We want the biaxial strain in the (001) plane at which Al2InAsP2 (I-4m2) has a basal-plane lattice thermal conductivity at 300 K of 27.33 W/(m K), give or take 0.10 W/(m K). To find it we run PBEsol calculations with VASP 6.6.1. Now, runs can be done at -3, -1.5, 0, +1.5 and +3 %, but not at any other setting.

The first run is at 0 %, and it comes out at 29.16 W/(m K).

Too high, but one run alone doesn't show the direction, so we try -3 % next and get 27.27 W/(m K).

That is within the tolerance of the target, so the search stops here.

Exactly 27.33 W/(m K) would come at about -2.90 %, interpolating between the runs.